### Ti3Sn (Cu3Au type): setting the volume per atom by means of the strain along [111] under uniaxial stress

The question is at which strain along [111] under uniaxial stress the volume per atom of Ti3Sn (Cu3Au type) reaches 17.38 Å³, within 0.01 Å³. Calculations with HSEsol in the unnamed code provide the answer. Only the settings -0.5, 0, +0.5 and +1 % can be examined, as the runs are restricted to these values.

The value obtained at 0 %, the starting point, is 17.33 Å³. Because stretching a crystal usually gives it more volume, a result that is too low points to the side of the range where +1 % lies, and the run at that setting gave 17.44 Å³.

A straight line through the last two results reaches the target at about +0.45 %. The nearest available setting is +0.5 %, which gives 17.38 Å³. This is close enough to the target of 17.38 Å³, and the search ended after three runs.